One of 8 crystals of space group Pmmm that contain platinum is wanted whose net spin moment per atom is 0.9 μB within 0.1 μB. The net spin moment per atom comes from PBE runs in the unnamed code, one crystal per run. Previous calculations provide the density of states near the Fermi level for each candidate, shown in the table.

| candidate | DOS within 0.2 eV of the Fermi level (states/eV per atom) |
|---|---|
| CoAgPdPt | 1.185 |
| CoPdPtRu | 1.447 |
| CoNiPdPt | 1.413 |
| Fe2Ni5Pt | 0.802 |
| Ni2PdPt | 1.501 |
| Fe2PdPt | 0.682 |
| Co2PdPt | 1.193 |
| Fe5Ni4Pt | 0.622 |

Guide for the choice: in earlier results for crystals of space group Pmmm that contain platinum, the net spin moment per atom was mostly smaller where the density of states near the Fermi level was higher. The calculation for Co2PdPt, the first candidate, yields 1.1 μB. The value exceeds the target, so the next candidate has a higher density of states near the Fermi level. CoNiPdPt, at 1.413 states/eV per atom, gives 0.9 μB. That is the crystal sought. Search complete after two runs.